We sought the thickness of a film with (10-10) faces at which the ionisation energy of InP (wurtzite) reaches 5.081 eV, within 0.007 eV, using PBE calculations in SIESTA 5.4.2. The crystal structures had previously been relaxed with LDA. Runs are available at 3.6, 7.1, 10.7 and 14.2 Å and at no other settings.

At 14.2 Å, the calculated value is 5.028 eV.

An undershoot at the very first run, which used the outermost setting, leaves a single direction open. Moving one step in that direction, to 7.1 Å, gives 5.085 eV.

As this falls within the tolerance, the search stops, having taken two runs in total.